To find which of 12 crystals that contain molybdenum reaches a formation energy of -2.520 eV/atom within 0.050 eV/atom, the candidates are calculated one by one with PBEsol in VASP 6.6.1.

Listed in the following table is the mean nearest-neighbour distance of each candidate, as obtained in earlier calculations.

```
candidate   structure  mean nearest-neighbour distance (Å)
NbMoB4           Immm                               1.9812
AlMo4C3      P6_3/mmc                               2.1990
Ta3MoSi2         Fmm2                               2.5706
PtMo            P-3m1                               2.7189
ZrMo3N4         P-3m1                               2.1708
MoTeO4           Cmmm                               2.0415
NaLiHfMoO6         R3                               1.9739
ZrMoP           P-62m                               2.5660
WMoN2              R3                               2.1624
WMo2N3             Cm                               2.1537
W3Mo             P2/m                               2.7239
Nb3AlPtMo3       Pmm2                               2.5794
```

For crystals that contain molybdenum, earlier results indicate that a larger mean nearest-neighbour distance usually comes with a higher formation energy. The search uses this as a guide.

With Ta3MoSi2 as the first candidate, the result is -0.530 eV/atom.

With the value too high, NaLiHfMoO6 follows, having a smaller mean nearest-neighbour distance of 1.9739 Å. It gives -2.534 eV/atom.

With this result inside the tolerance, the search among crystals ends after two runs.